Among 9 crystals of space group R3 that contain oxygen, which has a longitudinal speed of sound of 6.415 km/s? We accept a deviation of 0.090 km/s. The longitudinal speed of sound comes from PBE calculations in the unnamed code, one candidate at a time. Each candidate's mean nearest-neighbour distance, taken from earlier calculations:

```
candidate   mean nearest-neighbour distance (Å)
MgZnSi2O6                                  1.83
Al3InO6                                    1.91
LaGaIn2O6                                  2.09
Sc3InO6                                    2.08
HfTiAlCuO6                                 1.93
Mg2TiGeO6                                  1.92
YGaIn2O6                                   2.08
ScGaIn2O6                                  2.04
YGa3O6                                     1.98
```

Earlier results for crystals of space group R3 that contain oxygen link the two properties: a larger mean nearest-neighbour distance usually means a lower longitudinal speed of sound. We use this to choose.

Starting with Mg2TiGeO6, we obtain 8.014 km/s. We need to come down, so we choose ScGaIn2O6, whose mean nearest-neighbour distance is larger, at 2.04 Å. This gives 6.471 km/s. This is the crystal we looked for.